We search 11 crystals of space group Pnnm for one with a Young's modulus of 45.5 GPa, within 5.0 GPa. One candidate at a time is calculated with PET-OMat-S in UPET.

The following table gives the formation energy of the candidates, taken from earlier calculations.

| candidate | formation energy (eV/atom) |
|---|---|
| NiCuGe2 | −0.09 |
| Ag2B | 0.76 |
| NiPb2 | 0.08 |
| Ag3Pt | −0.01 |
| IrTe2 | −0.23 |
| CrGeTe2 | 0.00 |
| PtAs2 | −0.49 |
| Rh2B | −0.27 |
| FeHSe2 | −0.12 |
| CuAuSn2 | −0.12 |
| WMoN2 | −0.38 |

For crystals of space group Pnnm, earlier results give a useful rule: when the formation energy is higher, the Young's modulus is mostly lower. The choice below follows this rule.

Starting with IrTe2, we obtain 90.2 GPa.

To lower the result, we choose a higher formation energy. The candidate CuAuSn2 (−0.12 eV/atom) gives 89.5 GPa.

Too high. Following the rule of thumb, we pick Ag3Pt, with a higher formation energy of −0.01 eV/atom. The result is 97.5 GPa.

The result for Ag3Pt moved away from the target, against the rule of thumb. So the formation energy does not decide everything. The search continues. To lower the result, we choose a higher formation energy. The candidate NiPb2 (0.08 eV/atom) gives 48.6 GPa.

The value is within the tolerance. This crystal is therefore the one sought, and the search ends after four runs.